Aim: find the pressure at which Li2NbBiO6 (P4/m) has a mean nearest-neighbour distance of 2.043 Å (tolerance 0.003 Å). Method: r2SCAN, run in VASP. The available settings are 0, 4, 8 and 16 GPa. No runs are possible between or beyond them.

First run at 4 GPa: 2.055 Å.

16 GPa next, because the value is too high and pressure usually brings the atoms closer together. Result: 2.017 Å.

Drawing a straight line through the last two points puts the target near 7.8 GPa. The closest setting on offer is 8 GPa. Result: 2.041 Å.

Target reached: 8 GPa gives 2.041 Å. Search finished after three runs.

The runs, tabulated in the order they were performed:

```
pressure (GPa)	mean nearest-neighbour distance (Å)
4	2.055
16	2.017
8	2.041
```